Take Li2HCl (R-3m). We change its thickness of a film with (11-20) faces until the band gap is 4.58 eV, within 0.01 eV. The calculations are HSE06@PBE, done in GPAW 26.7.0. The structures were relaxed beforehand. That was done with r2SCAN. The catch is that runs exist for 5, 8.3, 11.6 and 15 Å and for nothing in between.

The first run is at 5 Å. It gives 4.37 eV. At the extreme setting used first, the computed value is too low. The remaining settings lie on a single side, and 11.6 Å is taken next. It gives 4.61 eV.

We have bracketed it. The target falls between 5 Å and 11.6 Å. The next run is at 8.3 Å, giving 4.58 eV. This meets the target 4.58 eV within the tolerance. No more runs are needed.